# Setting the strain along [0001] under uniaxial stress for a given maximum zone-centre phonon frequency without LO shift of GaAlAs2 (R3m)

The maximum zone-centre phonon frequency without LO shift of GaAlAs2 (R3m) is to be brought to 364.94 cm⁻¹, within 0.70 cm⁻¹, by choice of the strain along [0001] under uniaxial stress. Runs at several settings are calculated with PBEsol in GPAW. Runs can be performed at the following settings only: -1.5, -0.75, 0, +0.75 and +1.5 %.

A first run at 0 % gives 358.05 cm⁻¹. This is too low, and with one run it is not yet known which way to go. A second run is made at +1.5 %, giving 351.63 cm⁻¹. A straight line through the last two runs reaches the target at about −1.61 %. The nearest available setting, −1.5 %, gives 365.26 cm⁻¹. Since the tolerance is satisfied, the search stops at this point, after three runs.